Calculations with PBE, performed in SIESTA, are used to locate the thickness of a film with (0001) faces at which Li3Sb (P6_3/mmc) has an electron affinity of 1.789 eV, within 0.050 eV. Within this study, a crystal can be computed at 4.2, 8.3, 12.5 and 16.7 Å only.

A first calculation at 4.2 Å yields 1.114 eV. With the extreme setting of the first run giving too low a result, every remaining candidate lay on a single side of it. Of these, 12.5 Å was tried next, and the calculation returned 1.977 eV. Since the target falls between the values found at 4.2 Å and 12.5 Å, a setting in between, 8.3 Å, is tried next. The result is 1.758 eV. This meets the target within the tolerance, and three runs were needed in all.